Here the question is which of 14 crystals of three elements reaches a maximum instantaneous d-shell moment of 0.6 μB within 0.1 μB, answered by calculating one candidate at a time with PBEsol+DMFT in w2dynamics. Structural relaxation had been carried out separately with r2SCAN, prior to the calculations reported here. The DMFT results are for the paramagnetic state at 600 K. Each candidate's maximum lasting d-shell moment has been obtained in earlier calculations. The values are summarised in the following table.

```
candidate     structure  max. lasting moment of a d shell (μB)
Zr6Ga2Ni          P-62m                                   0.01
NiPdGe2          P2_1/m                                   0.04
NbRhSi     half-Heusler                                   0.05
ZrTiN2            P-6m2                                   0.06
Fe2SnPb3           Fmm2                                   2.27
CuPd2Sn         Heusler                                   0.00
TiMoN              Imma                                   0.11
Sr3Ru2O7         I4/mmm                                   1.20
Hf2Al3Rh           R-3m                                   0.04
ZnFeCo2         Heusler                                   2.48
ZrRu2Si2         I4/mmm                                   0.02
ScRhTe     half-Heusler                                   0.00
InAu2Pd           I-4m2                                   0.01
MgTiO3              R3c                                   0.03
```

For crystals of three elements, earlier results indicate that the maximum instantaneous d-shell moment is mostly larger where the maximum lasting d-shell moment is larger. This relation was used to choose candidates.

The search opens with ZnFeCo2, whose maximum instantaneous d-shell moment comes out at 2.7 μB. Too high. A crystal with a smaller maximum lasting d-shell moment is chosen, CuPd2Sn (0.00 μB), and gives 0.7 μB. This crystal is therefore the one sought, and the search ends here.